Searching crystals that contain selenium for a target density

The search covers 12 crystals that contain selenium and looks for a density of 4.6 g/cm³ ± 0.1 g/cm³. Each candidate gets its own PBEsol calculation in Quantum ESPRESSO.

The table gives the known mean atomic mass of each candidate.

\begin{tabular}{lrr}
\hline
candidate & structure & mean atomic mass (u) \\
\hline
Pb5Te2Se2S & R3m & 148.1 \\
CdSnSeS & R3m & 85.5 \\
Cd10Hg2Te10SeS & P1 & 121.3 \\
Fe2SeS & P-6m2 & 55.7 \\
ZnCd4Se5 & I-4m2 & 91.0 \\
BeSe & wurtzite & 44.0 \\
Mg4Te3Se & P-4m2 & 69.9 \\
ZnIn2Se4 & Aem2 & 87.3 \\
AlAgSe2 & R-3m & 73.2 \\
LiBTeSe & Pmm2 & 56.1 \\
Ca2SeS & P-4m2 & 47.8 \\
Cd3Se2S & P3m1 & 87.9 \\
\hline
\end{tabular}

Earlier results for crystals that contain selenium show a trend: the mean atomic masses and densities mostly rise together. This trend steers the choice of the next candidate.

The candidate Ca2SeS goes first and gives 2.5 g/cm³.

The result stays under the target. The next candidate, Cd3Se2S, has a higher mean atomic mass (87.9 u) and gives 5.4 g/cm³.

A straight line through the last two results puts the target at a mean atomic mass of about 76.8 u. Of the remaining candidates, AlAgSe2 comes closest (73.2 u) and gives 5.4 g/cm³.

That is too high, so the next candidate has a lower mean atomic mass: LiBTeSe, at 56.1 u. It gives 4.6 g/cm³.

This is the crystal sought. The search takes four runs in all.